**Search over biaxial strain in the (0001) plane for a target volume per atom in Al2SbP (R3m)**

This record follows a search for the biaxial strain in the (0001) plane that brings the volume per atom of Al2SbP (R3m) to 25.64 Å³, within 0.07 Å³. All runs used r2SCAN in VASP. Keep in mind that runs exist for -1.2, 0, +1.2 and +2.4 % only.

At -1.2 %, the first run gives 24.31 Å³. The value so far is too low. Since stretching a crystal usually gives it more volume, the next run moves to 0 %, which gives 24.75 Å³.

From a linear estimate based on the last two runs, the target should lie at about +2.4 %. Running at +2.4 %, the closest available setting, gives 25.66 Å³. This meets the target within the tolerance. In total the search took three runs.